# Cs2SnPbCl6 (P4/mmm): control of the density by variation of the biaxial strain in the (001) plane

Calculations with PBEsol, performed in GPAW, are used to find the biaxial strain in the (001) plane that brings the density of Cs2SnPbCl6 (P4/mmm) to 3.94 g/cm³ within 0.01 g/cm³. The set of settings for which runs are possible is limited to -2, -1, 0, +1 and +2 %.

The search is started at -2 %, which yields 4.01 g/cm³. Because stretching a crystal usually lowers its density, and the current value is too high, the search was moved to -1 %. There, 3.94 g/cm³ was obtained. This is within the tolerance of the target, 3.94 g/cm³, and the search was ended after two runs.